Question: at which shear strain between [110] and [001] does the maximum zone-centre phonon frequency without LO shift of NiSi2 (fluorite) reach 357.68 cm⁻¹, within 1.00 cm⁻¹? Calculations with r2SCAN in VASP 6.6.1 answer it. Only the following settings are available: 0, +2.25, +4.5 and +6.75 %.

First run: +4.5 %, giving 350.53 cm⁻¹. A second run is needed to find the direction, since the value is too low. At +6.75 % it gives 357.64 cm⁻¹. That meets the tolerance, and the search stops after two runs.